**MoS2 (P6_3/mmc): setting the density by biaxial strain in the (0001) plane**

For MoS2 (P6_3/mmc), the question is which biaxial strain in the (0001) plane gives a density of 5.16 g/cm³, to within 0.01 g/cm³. It is answered with SevenNet-l3i5+D3(BJ) calculations in SevenNet. The available settings are limited to -2, -1, 0, +1 and +2 %.

At +2 %, the first result is 4.94 g/cm³. Current value: too low. As stretching a crystal usually lowers its density, the search turns to +1 %, which returns 5.01 g/cm³. By a linear estimate the target lies at about -1.1 %. The nearest setting is -1 %, and it returns 5.16 g/cm³. That meets the target of 5.16 g/cm³ within the tolerance, and the search stops after three runs.